Among 8 crystals that contain lead, one with a minimum direct gap of 1.164 eV (within 0.100 eV) is sought. Candidates are calculated one after the other with HSEsol in VASP 6.6.1. All structures were relaxed with r2SCAN before these calculations were carried out. For each candidate, the mean atomic mass is already available:

```
candidate    structure  mean atomic mass (u)
Ge4PbO9             C2                  45.8
ZrTiPb2O6        Fm-3m                  64.9
CdPb2Te3         P-3m1                 151.6
Pb2TeS          P4/mmm                 143.5
ZrHfPb2O6       P4/mmm                  78.0
ZrSn2Pb3O9        Pmm2                  72.9
ZrHf2Pb3O9        Pmm2                  80.9
Cd3Pb3Se4S2       P4mm                 111.6
```

Among crystals that contain lead, minimum direct gap mostly falls as mean atomic mass rises according to earlier results. This trend was used to pick the next candidate.

Ge4PbO9 was calculated first and gives 5.336 eV.

Too high a value is obtained, so the search moves to a higher mean atomic mass. Pb2TeS, at 143.5 u, gives 0.386 eV.

Too low a value is obtained, so the search moves to a lower mean atomic mass. Cd3Pb3Se4S2, at 111.6 u, gives 1.185 eV.

With the target of 1.164 eV matched within tolerance, the search ends at this crystal after three runs.